An electronic permittivity of 7.39, within 0.01, was sought for SiC (P3m1) by varying the biaxial strain in the (0001) plane. All runs were performed with PBEsol in the unnamed code. No settings other than 0, +1.2, +2.4 and +3.6 % can be used in the calculations.

The first run, at 0 %, gave 7.19. With the first run placed at the end of the range and its value found to be too low, the settings on one side were excluded. The calculation at +1.2 % followed and gave 7.24. The last step went in the right direction but not far enough, so the next run was made further on, at +2.4 %. It gave 7.31. By a linear estimate, the target is reached at about +3.8 %. The run at the nearest setting, +3.6 %, yielded 7.39. This result is within the tolerance, so the search was concluded.